The aim is to identify the strain along [11-20] under uniaxial stress for which Co3NiSi8 (R-3m) exhibits a uniaxial stress of -1.0 GPa within 0.2 GPa. The calculations employ PBE as implemented in VASP. The available runs are restricted to settings of -1, -0.5, +0.5 and +1 %.

The search starts at +1 % and returns 1.9 GPa.

The current value is too high. As more stretching needs more tensile stress, the appropriate next setting is +0.5 %, for which the calculation returned 1.0 GPa.

From a linear estimate through the last two points, the target is expected near -0.61 %. We therefore run at -0.5 %, the closest available setting, and obtain -0.9 GPa.

This value lies within the tolerance, and the search therefore ends after three runs.